## Selecting crystals of four elements by transverse speed of sound

Goal: find, among 13 crystals of four elements, a crystal whose transverse speed of sound is within 0.090 km/s of 3.566 km/s. The transverse speed of sound of each candidate is calculated separately with PBEsol in the unnamed code. Earlier calculations already provide the volume per atom for each candidate. These values are:

| candidate | structure | volume per atom (Å³) |
|---|---|---|
| Gd3YSc4O12 | Pm | 12.236 |
| ZnCd3Te2Se2 | P3m1 | 29.531 |
| MgZn4S3O2 | Imm2 | 16.126 |
| Ti4Co4SbAs3 | P-43m | 14.737 |
| ZrHfGe2O8 | I-4m2 | 11.666 |
| MgGa2Te3Se | P1 | 29.821 |
| PdPtSiGe | Pmn2_1 | 15.362 |
| MgCdHg3Se5 | Imm2 | 28.136 |
| Zn3HgSe2S2 | P3m1 | 22.240 |
| Rb2CuAuO2 | C2/m | 25.149 |
| TaNbSi2C4 | P3m1 | 12.150 |
| Sr3Ti2RuO9 | P-3m1 | 11.805 |
| NbAlWC | P6_3mc | 13.653 |

Earlier results for crystals of four elements show that those with a larger volume per atom mostly have a lower transverse speed of sound. This guides the choice of candidates.

We start with ZrHfGe2O8: 3.675 km/s. Above target, so the search moves to Gd3YSc4O12, with a larger volume per atom (12.236 Å³), and obtains 3.669 km/s. To bring the value down, NbAlWC is chosen for its larger volume per atom of 13.653 Å³. It yields 3.703 km/s. For NbAlWC, the rule of thumb fails: the result moved away from the target. The volume per atom alone does not settle the matter, so the search goes on. To bring the value down, Ti4Co4SbAs3 is chosen for its larger volume per atom of 14.737 Å³. It yields 3.569 km/s. The search therefore ends: this is the crystal sought.